Sought here is the share of Nb replaced by V that gives TaNb5N6 (P-62m) a formation energy of -1.273 eV/atom within 0.002 eV/atom. The values come from r2SCAN in VASP. At settings other than 0, 20, 60, 80 and 100 %, no runs can be done.

Starting at 60 % yields -1.280 eV/atom. Since the value is too low and a single run cannot tell the direction, 0 % is tried next, giving -1.344 eV/atom.

Wrong direction. Turning to the other side, a run at 100 % gives -1.268 eV/atom. Bracketed by 60 % and 100 %, the target calls for a run at 80 %, which gives -1.272 eV/atom. This falls within the tolerance, so the search for -1.273 eV/atom ends with four runs.